The question here is which of 11 crystals that contain sulfur has a density of 5.82 g/cm³ to within 0.10 g/cm³. We calculate the density candidate by candidate with PBEsol, using VASP 6.6.1. The mean atomic mass of each candidate is already available, as the following table shows.

```
candidate,mean atomic mass (u)
K2S (P6_3/mmc),36.8
ZnHgTeS (Pmm2),106.4
ZnHgSO (P3m1),78.5
CrS2 (Fd-3m),38.7
Cd4SeS3 (R-3m),78.1
Sb2As2Te4SeS (Imm2),101.5
SO3 (R-3c),20.0
TiAg4Se2S2 (P-42_1m),77.9
Ba4BiPS (I4mm),117.3
Rb2Pt3S4 (Fmmm),98.3
Pb4SeS3 (Pm-3m),125.5
```

Earlier work on crystals that contain sulfur shows that their mean atomic mass and density mostly rise together: a higher mean atomic mass tends to mean a higher density. This informs our choice.

1. The search starts with Cd4SeS3, which gives 6.35 g/cm³.
2. To bring the result down, we pick a crystal with a lower mean atomic mass, namely CrS2 (38.7 u), and obtain 3.84 g/cm³.
3. Drawing a straight line through the last two points, we expect the target at a mean atomic mass of roughly 69.8 u. TiAg4Se2S2, at 77.9 u, is the nearest of those remaining and gives 5.82 g/cm³.

This meets the target of 5.82 g/cm³ within the tolerance, so the search ends with this crystal.